Goal: find the biaxial strain in the (0001) plane at which the mean nearest-neighbour distance of BaSr2Ti3O9 (P-3m1) reaches 2.134 Å, within 0.002 Å. We run MACE-MPA-0 calculations in MACE 0.3.16. We can run the calculations only at -2, -1, 0, +1 and +2 %.

First run at 0 %: 2.144 Å. The value so far is too high. Since stretching a crystal usually moves its atoms apart, the next run moves to −2 %, which gives 2.125 Å. From the last two runs a straight line gives roughly −1.1 %. We take −1 % as the nearest setting. Result: 2.135 Å. This meets the target of 2.134 Å, so no further runs are needed.